Aim: the pressure that brings the lattice parameter a of MoP (WC type) to 3.2289 Å, within 0.0010 Å. Method: PBE in CP2K. The protocol allows runs at 0, 1.5, 3 and 4.5 GPa and at no other settings.

My first calculation is at 0 GPa, with a result of 3.2472 Å.

So far the value is too high. It is known that pressure usually shortens the lattice parameters. I therefore choose 1.5 GPa as the next setting and obtain 3.2381 Å.

From a straight line through the last two results, I expect the target near 3.0 GPa. At 3 GPa, the nearest setting I can use, the result is 3.2294 Å.

This is close enough to 3.2289 Å, so no further run is needed.